## Locating a crystal with a chosen electron affinity among films that contain selenium

Which of 13 films that contain selenium has an electron affinity of 4.451 eV, within 0.050 eV? We answer this by calculating one candidate at a time with PBEsol in Quantum ESPRESSO. Structural relaxation was done beforehand, with PBE.

Previous calculations provide the band gap of all candidates, and we summarise them in the table that follows.

```
candidate	crystal structure	film	band gap (eV)
ZrGeSeO3(001)	–	11 Å, Se at the surface	0.25
CdSe2(001)	Pa-3	13.5 Å	0.53
CdHgTeSe(11-20)	R3m	9.1 Å	0.91
Cd3Te2Se(010)	Imm2	20.6 Å	0.78
Pb3TeSe2(100)	Immm	8.9 Å	0.79
Cd5Te4Se(11-20)	R3m	9.2 Å	1.27
InCuSe2(110)	I-42d	4.2 Å	1.21
Na2Nb2SeO5(10-11)	–	9 Å, Se at the surface	2.44
Mg5Se2S3(11-20)	R3m	8.2 Å	2.94
Pb2SeS(11-20)	R-3m	4.3 Å	1.66
SiSnSeO3(100)	–	9 Å, Se at the surface	0.46
PbSe(110)	rock salt	8.7 Å	1.10
GeSe2(100)	Fdd2	12.7 Å	1.15
```

For films that contain selenium, earlier results indicate that the electron affinity is mostly smaller when the band gap is larger. The next candidate is chosen with this in mind.

We begin with Na2Nb2SeO5(10-11). Result: 3.795 eV.

The value falls short of the target. A candidate with a smaller band gap is Cd5Te4Se(11-20) (1.27 eV), and its result is 4.137 eV.

The result is below the target. We therefore choose a candidate with a smaller band gap, namely Cd3Te2Se(010) (0.78 eV), and obtain 4.553 eV.

The last two results, on a straight line, point to a band gap of roughly 0.90 eV. Among those left, CdHgTeSe(11-20) is closest (0.91 eV). Result: 4.437 eV.

The search is complete: this is the crystal we were after, found after four runs.